Finding the strain along [0001] under uniaxial stress that gives Mg2SeS (P3m1) a chosen minimum direct gap

The aim here is a minimum direct gap of 2.669 eV for Mg2SeS (P3m1), to within 0.009 eV, by adjusting the strain along [0001] under uniaxial stress. Each trial is a calculation with LDA in ABINIT. The atomic positions and cell shapes come from an earlier relaxation with PBEsol, a different method from the one used for the values themselves. It helps to keep in mind that the calculations cover just -1, 0, +1 and +2 %, and nothing beyond these settings.

At +1 %, the starting point, the result is 2.558 eV. The value is below the target, but from one run we cannot yet tell which way the setting should change. A second run at 0 % gives 2.616 eV.

A straight line through the last two runs reaches the target at about -0.9 %. The nearest available setting is -1 %, which gives 2.667 eV. At -1 % the result is 2.667 eV, which meets the target of 2.669 eV. The search took three runs.

The table below lists every run described above, in the order in which it was carried out.

```
strain (%)  minimum direct gap (eV)
1                             2.558
0                             2.616
-1                            2.667
```